# Tuning TaCrN2 (P4/mmm) to a chosen volume per atom by varying the biaxial strain in the (001) plane

Our aim is a volume per atom of 10.615 Å³ for TaCrN2 (P4/mmm), within 0.030 Å³. The setting to vary is the biaxial strain in the (001) plane, and each run is a SevenNet-l3i5 calculation in SevenNet 0.13.0. Runs can be done at 0, +1.5, +3 and +4.5 %, but not at any setting in between or beyond.

At +3 %, the first result is 10.378 Å³.

The value we have is too low, and we know that stretching a crystal usually gives it more volume. That points us to +4.5 %. This run gives 10.606 Å³.

This lies within the tolerance, and we stop here after two runs.